Here, 14 crystals that contain nitrogen are candidates, and the task is to find one whose longitudinal speed of sound is 6.54 km/s, within 0.10 km/s. Longitudinal speed of sound is calculated for each in turn with PBEsol in the unnamed plane-wave code. Each candidate's volume per atom, known from earlier calculations, is given in the following table.

| candidate | volume per atom (Å³) |
|---|---|
| YNbN2 (P6_3/mmc) | 11.9 |
| HfTaNb2N4 (P-6m2) | 10.7 |
| Mo2N (P-31m) | 12.0 |
| Si2GeSn3N8 (Pm) | 13.7 |
| Sc5GaN6 (P-3m1) | 10.8 |
| NaScNCl (R3m) | 15.7 |
| ZrHfTiN3 (I4mm) | 11.0 |
| AgAsN2 (I-42d) | 12.7 |
| HfCdN2 (P3m1) | 13.4 |
| SiCN2 (Pmn2_1) | 8.9 |
| Ta2MoCN2 (Amm2) | 11.2 |
| Ta3NbN2 (P3m1) | 13.3 |
| Y4InN5 (R-3m) | 13.9 |
| Ta2VCN2 (P3m1) | 10.1 |

Among crystals that contain nitrogen, a larger volume per atom has mostly gone with a lower longitudinal speed of sound in earlier results. The search uses this as a guide.

The search begins with SiCN2, which gives 11.10 km/s.

Since the result is too high, Si2GeSn3N8 is chosen for its larger volume per atom (13.7 Å³). It gives 6.48 km/s.

This is within the tolerance of the target, so this crystal is the one sought.